# Identifying, among crystals of space group P3m1 that contain phosphorus, a crystal of given mean nearest-neighbour distance

Which of 11 crystals of space group P3m1 that contain phosphorus has a mean nearest-neighbour distance of 2.3816 Å, within 0.0200 Å, is determined by calculating the mean nearest-neighbour distance of one candidate at a time with PBEsol in VASP 6.6.1.

For each candidate, the mean atomic mass is known in advance. The values are as follows.

```
candidate  mean atomic mass (u)
B3Sb2P                       51
Al4Sb2AsP                    57
In6As5P                      91
Ga3BiP2                      80
ScGaP2                       44
In4Sb2AsP                   101
IrPbAsP                     126
ScGaIn2P4                    59
Al3GaP2N2                    30
GaAlP2                       40
MgZn2AsP                     52
```

Earlier results show that for crystals of space group P3m1 that contain phosphorus the mean nearest-neighbour distance is mostly larger when the mean atomic mass is higher. The choice of candidates follows this trend.

For the first candidate, In4Sb2AsP, the mean nearest-neighbour distance comes out as 2.6721 Å.

With the value too high, the next choice is Al4Sb2AsP, whose mean atomic mass of 57 u is lower. The calculation gives 2.5026 Å.

The result is too high. The next candidate therefore has a lower mean atomic mass: ScGaP2, at 44 u, which gives 2.4228 Å.

A straight line through the last two results places the target at a mean atomic mass of about 37 u. Of the remaining candidates, GaAlP2 comes closest, at 40 u, and gives 2.3592 Å.

The search concludes with no crystal identified. By the guiding rule and the values obtained in four runs, the mean atomic mass of the wanted crystal should lie between 40 u and 44 u. Among the candidates not yet tried, none has a mean atomic mass in that range. Of the results, GaAlP2 came closest, at 2.3592 Å.